## Searching crystals that contain nitrogen for a wanted band gap

Among 9 crystals that contain nitrogen, which one has a band gap close to 1.37 eV? We accept anything within 0.20 eV. Each run is an HSE03 calculation in VASP. Before these calculations, the crystal structures had been relaxed. The method for that was r2SCAN. Each candidate comes with a known mean atomic mass. The table shows these values.

```
candidate,mean atomic mass (u)
Al4Ga3InN8 (Cm),34
Ta3VN4O4 (Cm),59
AlGaSbN (P3m1),58
ZrWN2 (P-6),76
Si2GeN4 (Pm),26
ZrHf2W3N6 (P3),90
Sc2GaInN4 (Pmm2),41
GaAlN2 (P-4m2),31
SiGeSnN4 (P2_1/m),39
```

Earlier results give us a hint for crystals that contain nitrogen. Those with a higher mean atomic mass mostly have a smaller band gap. We let this guide the choice.

We calculate Al4Ga3InN8 first and get 3.14 eV.

Above target. We go to AlGaSbN, with its higher mean atomic mass of 58 u, and get 0.00 eV.

The last two results define a straight line. That line reaches the target near a mean atomic mass of 48 u. So we take Sc2GaInN4, at 41 u, and get 2.50 eV.

Let me write down the range: 41 u to 58 u. That is where the mean atomic mass of the crystal we want should fall, given the rule and the results so far. Next to it go the untried candidates. None of them fits inside the range. The search closes after three runs, with Sc2GaInN4 nearest at 2.50 eV.